Using WC in FLEUR MaX-R8.1, we will search for the pressure at which the minimum direct gap of ZnS (wurtzite) comes to 2.171 eV, allowing a deviation of 0.030 eV. The structures used here were relaxed beforehand with a different method, PBEsol. Keep in mind that runs can only be done at the following settings: 0, 4, 8 and 16 GPa.

At 4 GPa, the first run comes out at 2.348 eV. Since the result is too high and a single run cannot show the direction, we try 8 GPa next, which gives 2.510 eV. Next, we draw a straight line through the last two points. It meets the target near -0.4 GPa, so we run at 0 GPa, the closest setting, and get 2.150 eV. That is within the tolerance of the target, so the search is finished.